## Determination of the biaxial strain in the (010) plane at which Li2HfMoO6 (C2) attains a specified volume per atom

For Li2HfMoO6 (C2), the biaxial strain in the (010) plane is to be found at which the volume per atom equals 12.24 Å³ within 0.02 Å³. Runs are made with PBE in CP2K 2026.2. No settings other than -2.4, -1.6, -0.8 and 0 % are available for runs.

The search is begun at 0 %, where 12.57 Å³ is found. So far the value is too high. It is known that stretching a crystal usually gives it more volume, and the search is therefore moved to -0.8 %, where 12.40 Å³ results.

From a straight line through the two latest points, the target is expected at about -1.55 %. A run at -1.6 %, the nearest possible setting, gives 12.24 Å³. The target of 12.24 Å³ is thus reached within the tolerance, and the search ends here.